Which of 10 crystals that contain carbon has a longitudinal speed of sound of 8.30 km/s, within 0.10 km/s? The longitudinal speed of sound is calculated for one candidate at a time with PET-OMAD-S in UPET 0.3.1. For each candidate, the mean atomic mass is already known:

```
candidate     structure  mean atomic mass (u)
Ti4Ta2NbMoC8         Pm                  52.4
Ti2NbCN2           P3m1                  38.1
Si4GeSnPbC5          Cm                  47.6
NbGaC2            P-3m1                  46.7
Si7GeC8             R3m                  22.8
ZrTa3Al2C2         P3m1                  89.0
TiAlWC           P6_3mc                  67.7
Zr3VC4             Cmmm                  46.6
Si7PbC8           F-43m                  31.2
TaNb2CN2          P-6m2                  67.8
```

The choice is guided by a trend seen in earlier results for crystals that contain carbon: those with a higher mean atomic mass mostly show a lower longitudinal speed of sound. The calculation for Si4GeSnPbC5, the first candidate, gives 6.56 km/s. Too low, so Si7GeC8 is tried next, with a lower mean atomic mass of 22.8 u. Its result is 10.99 km/s. A straight line through the last two results puts the target at a mean atomic mass of about 37.9 u. Among the crystals left, Ti2NbCN2 comes nearest, at 38.1 u, and gives 8.66 km/s. A linear estimate places the target at a mean atomic mass of about 40.5 u. The nearest candidate still available is Zr3VC4, with 46.6 u, and its result is 8.27 km/s. Since the value is within the tolerance, this crystal is the answer, and no further crystals need to be checked.